Finding a given surface energy within films that contain nickel

Target: a surface energy of 2.765 J/m², within 0.060 J/m². Candidates: 11 films that contain nickel. Method: PBEsol in GPAW, one candidate per run. The mean nearest-neighbour distance of every candidate is known from earlier calculations:

| candidate | crystal structure | film | mean nearest-neighbour distance (Å) |
|---|---|---|---|
| NiCu2(111) | fluorite | 9.3 Å | 2.306 |
| ZnAl4Ni(100) | I422 | 6.0 Å | 2.402 |
| FeNiB(110) | Fmmm | 5.3 Å | 2.042 |
| CoNiSi4(11-20) | R-3m | 3.8 Å | 2.285 |
| TiNiGe(010) | Pnma | 7.4 Å | 2.381 |
| MnNi(110) | CsCl type | 8.1 Å | 2.436 |
| CoNiSiGe(110) | Pmm2 | 8.9 Å | 2.322 |
| Al3CoNi2(110) | P4/mmm | 6.0 Å | 2.428 |
| NiRuGe4(11-20) | R-3m | 8.1 Å | 2.432 |
| FeNiB2(010) | P2_1/m | 7.5 Å | 1.924 |
| NiB(001) | Cmcm | 5.9 Å | 1.922 |

For films that contain nickel, earlier results show mean nearest-neighbour distance and surface energy mostly moving in opposite directions. A larger mean nearest-neighbour distance therefore points to a lower surface energy.

The first candidate is NiRuGe4(11-20), with a surface energy of 1.142 J/m². Since the result lies below the target, FeNiB(110) comes next, with a smaller mean nearest-neighbour distance of 2.042 Å. Its value is 2.756 J/m². This is the crystal the search was looking for.